# Setting the strain along [0001] under uniaxial stress to match a wanted transverse strain for Si2GeSn (R3m)

The question here is at which strain along [0001] under uniaxial stress the transverse strain of Si2GeSn (R3m) reaches 0.101 %, within 0.020 %. We answer it with PBE calculations in Quantum ESPRESSO 7.5. The set of settings that can be run is fixed to -1, -0.5, +0.5 and +1 %.

At -1 %, the first calculation comes out at 0.190 %. Running -0.5 % next gives 0.092 %. This setting was chosen because the value was too high and a crystal that is stretched in one direction usually shrinks across it. That is close enough to 0.101 %, and the search ends after two runs.